# Mean nearest-neighbour distance of Be3AlBi2P (P-6m2) as a function of pressure

The aim is to find the pressure at which the mean nearest-neighbour distance of Be3AlBi2P (P-6m2) reaches 2.3487 Å, within 0.0040 Å. This is determined by calculations with PBE in GPAW. Runs are restricted to the settings 0, 2, 4 and 8 GPa.

The search begins at 0 GPa, where the result is 2.3925 Å.
At this stage the result was too high. It is known that pressure usually brings the atoms closer together. Accordingly, the search moved to 4 GPa, where the calculated value was 2.3479 Å.
This result lies within the tolerance, and the search ended.